For Si2SnC3 (I-4m2), I searched for the biaxial strain in the (001) plane that gives a band gap of 0.906 eV, within 0.020 eV. The runs used LDA in CP2K. At the moment the only settings I can compute are -2.4, -1.2, 0, +1.2 and +2.4 %.

The first run, at 0 %, gives 1.159 eV. This is too high. I needed a second point to see the direction. At +1.2 % I get 1.278 eV. From the last two runs, a linear estimate gives about -2.6 %. The closest available choice is -2.4 %. The result there is 0.918 eV. That result meets the target within the tolerance. No further runs are needed.